The aim of this search is to find the pressure at which the mean nearest-neighbour distance of Ta2Nb3As5 (C2/m) reaches 2.557 Å, within 0.003 Å. Each run is a PBEsol calculation in the unnamed code. No run can be made at settings other than 0, 3, 6 and 9 GPa.

Starting at 0 GPa, the calculation returns 2.579 Å. So far the value is too high. It is known that pressure usually brings the atoms closer together, and this points to 3 GPa as the next setting. The run there returns 2.558 Å. This value matches 2.557 Å within the tolerance, which ends the search.